The question addressed is which pressure brings the lattice parameter a of NbC (rock salt) to 4.440 Å, within 0.001 Å. Answers are obtained from PBEsol calculations carried out in Quantum ESPRESSO. Calculations are available only at the following settings: 0, 1.5, 3 and 4.5 GPa.

The search begins at 0 GPa, where the result is 4.447 Å.

The result up to this point is too high. Given that pressure usually shortens the lattice parameters, the setting 1.5 GPa is examined next. It gives 4.440 Å. The result lies within the tolerance, so the search is concluded.